We looked for a crystal with a formation energy of -2.1317 eV/atom, within 0.0700 eV/atom, among 10 crystals that contain calcium. Each candidate was calculated in turn with PBEsol in VASP 6.6.1. For each candidate, the mean nearest-neighbour distance was available from previous calculations, as the table shows.

| candidate | structure | mean nearest-neighbour distance (Å) |
|---|---|---|
| CaHfPd10 | P6/mmm | 2.6684 |
| Ca4Bi2O | I4/mmm | 2.6855 |
| Cs2CaV4O12 | P4/mmm | 1.8814 |
| Ca2ZrHfTe6 | P2_1/c | 2.8985 |
| SrCaSn | Pnma | 3.2541 |
| BaCaW2S6 | P4/mmm | 2.5258 |
| Ca3Zn4As4 | Immm | 2.6544 |
| CaCr4O8 | R-3m | 1.9665 |
| Ca3Y3Sn2 | Pmmm | 3.3781 |
| CaSnPb2 | P4/mmm | 3.3997 |

Among crystals that contain calcium, a larger mean nearest-neighbour distance had mostly gone with a higher formation energy in earlier results. The choice of candidates followed this trend. A first calculation, for CaHfPd10, gave a formation energy of -0.2784 eV/atom. Since the result was too high, the search moved to Cs2CaV4O12, a crystal with a smaller mean nearest-neighbour distance of 1.8814 Å. Its value was -2.5469 eV/atom. A straight line through the two most recent results met the target at a mean nearest-neighbour distance of about 2.0254 Å. Since CaCr4O8 came nearest with 1.9665 Å, it was taken next and gave -2.1692 eV/atom. This result met the target of -2.1317 eV/atom within the tolerance, so the crystal sought had been identified after three runs.